Task: find the pressure at which LaGaO3 (cubic perovskite) has a mean nearest-neighbour distance of 2.0869 Å (tolerance 0.0010 Å). Calculations are run with PBEsol in VASP. The available settings are limited to 0, 2, 4 and 6 GPa.

Run 1, at 0 GPa: 2.0932 Å.
Result so far: too high. It is known that pressure usually brings the atoms closer together. Accordingly, 4 GPa was run next and gave 2.0795 Å.
The linear estimate is about 1.8 GPa. Nearest setting: 2 GPa. Result: 2.0862 Å.
This is within the tolerance, and the search ends.